**How the lattice parameter c of Al3Ga2P5 (I-4m2) depends on pressure**

We want the pressure at which Al3Ga2P5 (I-4m2) has a lattice parameter c of 26.827 Å, give or take 0.030 Å. I used SCAN in VASP 6.6.1 to find it. I can only run it at 0, 1.5, 3, 4.5 and 6 GPa.

Starting at 1.5 GPa, I got 27.109 Å. Right now the value is too high. Since pressure usually shortens the lattice parameters, I moved to 3 GPa. The value there is 26.969 Å. A straight line through the last two runs reaches the target at about 4.5 GPa. The nearest available setting is 4.5 GPa, which gives 26.838 Å. That is close enough to the target of 26.827 Å, and I stopped there.